To find the biaxial strain in the (0001) plane at which GaInP2 (P3m1) has a density of 4.176 g/cm³ (within 0.010 g/cm³), I ran a series of GFN1-xTB calculations in tblite. Please keep in mind that only -1.6, -0.8, 0, +0.8 and +1.6 % can be computed. Intermediate settings are not accessible.

At 0 %, the calculation gives 4.244 g/cm³.

At this point the result is too high. It is known that stretching a crystal usually lowers its density, so the search moves to +0.8 %. This gives 4.195 g/cm³.

Since the previous step helped but did not suffice, +1.6 % was tried next and gave 4.146 g/cm³.

The target of 4.176 g/cm³ falls between the results obtained at the neighbouring settings +0.8 % and +1.6 %. Neither is within the tolerance, so no setting is found. The closest result is the one for +0.8 %, namely 4.195 g/cm³. A linear estimate between the two points gives about +1.11 %.